The strain normal to the plane of Y2Sc3N5 (C2/m) depends on the biaxial strain in the (001) plane. We look for the biaxial strain in the (001) plane that gives 0.335 %, within 0.070 %. For this we run MACE-MPA-0+D3(BJ) calculations in MACE. The runs are limited to -1.5, -0.75, +0.75 and +1.5 %.

We begin with +0.75 %. This gives −0.352 %.

So far the result is too low. Since a crystal that is stretched in a plane usually gets thinner across it, we move to −0.75 %. The result is 0.360 %. The value lies within the tolerance. We stop after two runs.